**The mean nearest-neighbour distance of Al3Sb2As (P3m1) as a function of strain along [11-20] under uniaxial stress**

At which strain along [11-20] under uniaxial stress does the mean nearest-neighbour distance of Al3Sb2As (P3m1) come to 2.5740 Å, to within 0.0008 Å? This question is addressed through PET-OMat-S calculations carried out in UPET. The runs are restricted to -3, -1.5, 0, +1.5 and +3 %, and no other settings are available.

The initial run was made at +1.5 % and produced 2.5901 Å. Because stretching a crystal usually moves its atoms apart, a value that is too high indicates which side of the range to pursue. The run at −1.5 % was chosen on that basis and yields 2.5817 Å. A straight line through the last two runs reaches the target at about −4.3 %. The nearest available setting is −3 %, which gave 2.5738 Å. This lies within the tolerance of the target, and the search is concluded after three runs.